Screening crystals that contain tellurium for a specified refractive index

The search covers 14 crystals that contain tellurium, of which one with a refractive index of 2.10, to within 0.04, is required. Each candidate is calculated individually with PBEsol in the unnamed plane-wave code. The minimum direct gap of each candidate is known from earlier calculations and is listed below.

| candidate | structure | minimum direct gap (eV) |
|---|---|---|
| NaAlTe2 | I-42d | 2.2 |
| CdPbTe2 | Pmc2_1 | 1.3 |
| Cs2TeCl6 | Fm-3m | 2.8 |
| MgSn2TeO6 | Fm-3m | 2.2 |
| Mg3ZnTe4 | P-43m | 1.8 |
| Be4CdTe5 | I-4m2 | 1.6 |
| Be2Cd2Te3Se | C2 | 1.5 |
| Li2ZnGeTe2Se2 | P1 | 1.5 |
| MgZn5Te6 | Pmm2 | 1.3 |
| Cd2Pb2Te3Se | P3m1 | 1.4 |
| WTeO6 | R-3 | 2.4 |
| Al2CdTe4 | P-42m | 1.5 |
| Mg3Te2Se | I-4m2 | 2.1 |
| LiAl2AgTe4 | I-4 | 1.8 |

Among crystals that contain tellurium, a larger minimum direct gap has in earlier results mostly gone together with a lower refractive index. The search draws on this tendency.

The first calculation, for MgSn2TeO6, gives a refractive index of 2.55. Being too high, this value points to a crystal with a larger minimum direct gap. Cs2TeCl6, with 2.8 eV, is calculated next and gives 1.84. Since the value falls short of the target, the next candidate should have a smaller minimum direct gap. The choice falls on WTeO6 (2.4 eV), which gives 2.46. On the basis of the results obtained so far and the criterion that guided the search, the desired crystal would be expected to have a minimum direct gap between 2.4 eV and 2.8 eV. None of the remaining candidates falls within this interval, and the search therefore ends without a match. The closest result was that of Cs2TeCl6, at 1.84.